### Finding the biaxial strain in the (001) plane that gives MnFeNi5Pd (Amm2) a chosen maximum atomic spin moment

For MnFeNi5Pd (Amm2), which biaxial strain in the (001) plane gives a maximum atomic spin moment of 3.43 μB? Within 0.01 μB is close enough. Calculations with PBE in VASP 6.6.1 will tell. The available settings are -3, -1.5, 0, +1.5 and +3 %. No others can be run.

We start at 0 %. The result is 3.45 μB. That is too high. One run cannot show which way to go, so we try a second setting, at −1.5 %. It gives 3.43 μB. That is close enough to 3.43 μB. The search stops after two runs.